At which share of As replaced by Sb does the formation energy of Al3GaAs3P (Pm) come to -0.23 eV/atom, give or take 0.02 eV/atom? We answer this with PET-OMAD-S runs in UPET. The available settings are limited to 0, 33.3, 66.7 and 100 %, and the answer must be sought among these.

Run 1 at 0 % gives -0.42 eV/atom.

First run was at the edge of the available settings, and the value fell short. That leaves only settings on one side to try. Running 33.3 % next: -0.32 eV/atom.

The linear estimate says about 63 %. We ran the nearest available setting, 66.7 %, and got -0.26 eV/atom.

The last step went the right way but not far enough, so we went on to 100 %. It gives -0.18 eV/atom.

Between 66.7 % and 100 %, which sit next to each other among the available settings, the result passes through -0.23 eV/atom, but neither run lands within the tolerance. We keep 66.7 % as the closest, at -0.26 eV/atom. Drawing a straight line between the two gives about 79 % for the target.

Below is the full list of runs described above, kept in run order.

\begin{tabular}{lr}
\hline
share replaced (\%) & formation energy (eV/atom) \\
\hline
0 & -0.42 \\
33.3 & -0.32 \\
66.7 & -0.26 \\
100 & -0.18 \\
\hline
\end{tabular}